Among 12 crystals that contain yttrium, a crystal with a formation energy of −2.125 eV/atom, to within 0.100 eV/atom, was sought. Candidates were calculated one after another with LDA, using GPAW. The table below gives the mean nearest-neighbour distance of every candidate, as known from previous calculations.

```
candidate	mean nearest-neighbour distance (Å)
YTaSi2O8 (I-4m2)	1.7139
YAg3C (Pm-3m)	2.3472
YGaRh3 (cubic perovskite)	2.4249
YHfC2 (R-3m)	2.3447
YCuAs2 (P4/nmm)	2.6252
YAlO3 (R-3c)	1.9394
Y2InN3 (P-3m1)	2.3592
YCu2Ge2 (I4/mmm)	2.5130
YAlO3 (P3m1)	1.9534
Y2GaInO6 (R3)	2.0628
Y5GaN6 (P-6m2)	2.2278
YPtBi (half-Heusler)	2.8514
```

Among crystals that contain yttrium, a larger mean nearest-neighbour distance had been found mostly to go with a higher formation energy in earlier results. The search made use of this trend. The search began with YCu2Ge2, which gave a formation energy of −0.581 eV/atom. To lower the result, a candidate with a smaller mean nearest-neighbour distance was selected, namely Y5GaN6 (2.2278 Å). It gave −1.621 eV/atom. A linear estimate based on the last two results gave a mean nearest-neighbour distance of about 2.0896 Å. The candidate Y2GaInO6, with 2.0628 Å, was closest and resulted in −2.912 eV/atom. After three runs, the search was closed without a result. The rule that guided it, applied to the values already obtained, called for a mean nearest-neighbour distance between 2.0628 Å and 2.2278 Å. No candidate that remained untried fell within these bounds, and the nearest value found was −1.621 eV/atom, for Y5GaN6.